PBEsol calculations in GPAW 26.7.0 locate the biaxial strain in the (001) plane that gives CsTlCl3 (Fm-3m) a band gap of 0.47 eV, within 0.02 eV. The setup permits calculations at -3, -2, -1 and 0 % and at no other settings.

At −3 %, the first run yields 0.33 eV.
Because the first run sits at an end of the range and falls short, the search continues on the one remaining side. Setting −1 % follows and yields 0.59 eV.
The straight line through the two latest runs hits the target at about −1.9 %. We take −2 %, the nearest setting, and obtain 0.47 eV.
That meets the target of 0.47 eV within the tolerance, and the search stops.

The table below gives the full sequence of runs, in the order in which we made them.

```
strain (%),band gap (eV)
-3,0.33
-1,0.59
-2,0.47
```